**Tuning the pressure to reach a chosen effective electron mass in LiF (rock salt)**

Here is the question. At which pressure does the effective electron mass of LiF (rock salt) reach 1.12 mₑ, within 0.02 mₑ? We answer it with LDA calculations in ABINIT 10.8.3. Nothing between the listed points is computed. The available settings are 0, 5, 10 and 20 GPa.

At 0 GPa, the first run gives 0.98 mₑ. At the extreme setting used first, the computed value is too low. The remaining settings lie on a single side, and 10 GPa is taken next. It gives 1.08 mₑ. We moved toward the target but stopped short. The next run is at 20 GPa, further on. That gives 1.18 mₑ. The target 1.12 mₑ lies between the results for 10 GPa and 20 GPa. These two are neighbours among the settings. Neither result is within the tolerance. The closest is 10 GPa, with 1.08 mₑ. A straight line between the two results reaches the target at about 14.0 GPa.

This table puts every run from the text in one place. It keeps the order in which they ran.

```json
[
  {"pressure (GPa)": 0, "electron mass (mₑ)": 0.98},
  {"pressure (GPa)": 10, "electron mass (mₑ)": 1.08},
  {"pressure (GPa)": 20, "electron mass (mₑ)": 1.18}
]
```